Among 12 crystals that contain strontium, we look for one with a Young's modulus within 5.00 GPa of 249.26 GPa. Calculations with MACE-MPA-0 in MACE are run for one candidate at a time. The formation energy of the candidates, from earlier calculations, is as follows.

| candidate | formation energy (eV/atom) |
|---|---|
| Sr2CaPbO (P4/mmm) | −1.54 |
| BaSrZnTeO6 (F-43m) | −2.13 |
| Sr2HfGeO6 (Fm-3m) | −2.99 |
| BaSrCu2O4 (P-1) | −1.80 |
| Sr4RhSbO8 (C2/m) | −2.32 |
| KSr2AsCl2 (P-6m2) | −1.75 |
| NaSr2BrO6 (Fm-3m) | −1.54 |
| Sr3GeTe (P3m1) | −0.83 |
| SrCa2Te3 (C2/m) | −1.70 |
| SrCaAg4O4 (C2) | −1.27 |
| NaSrSn2O6 (Cmmm) | −1.90 |
| SrPbO2 (P-3m1) | −1.92 |

The choice is guided by earlier results for crystals that contain strontium, in which a higher formation energy mostly comes with a lower Young's modulus. The search starts with Sr2CaPbO, which gives 83.21 GPa. To bring the value up, we pick a crystal whose formation energy is lower: Sr2HfGeO6, at −2.99 eV/atom. The result is 249.65 GPa. No further crystals need to be checked, since this one is within the tolerance of the target.